We look for a minimum direct gap of 1.7 eV, within 0.1 eV, among 11 crystals of three elements. Each candidate gets its own r2SCAN+rVV10 calculation in the unnamed code. Below are the candidates with their formation energy, taken from earlier calculations.

| candidate | structure | formation energy (eV/atom) |
|---|---|---|
| W3Te5S | Cm | −0.2130 |
| WMoO6 | Pmn2_1 | −2.1638 |
| GeSb2Se4 | R3m | −0.2311 |
| TaSbO5 | Cmmm | −2.0221 |
| LiTaO3 | Cmcm | −2.7526 |
| HfZnN2 | P3m1 | −1.2263 |
| Sc2TeSe2 | R-3m | −1.7311 |
| Pb2TeSe | R3m | −0.3398 |
| Pb2SeS | P4/nmm | −0.6968 |
| SnSb2O6 | R3 | −1.3739 |
| MgCo2O4 | Pmmn | −1.8187 |

Among crystals of three elements, those with a higher formation energy mostly have a smaller minimum direct gap. We use this trend to choose the next candidate.

First comes Pb2SeS. The calculated minimum direct gap is 0.5 eV. The result is below the target, so we pick a crystal with a lower formation energy. This is Sc2TeSe2, with −1.7311 eV/atom. It yields 1.7 eV. Its result lies within the tolerance of the target value, 1.7 eV. This crystal is the one sought.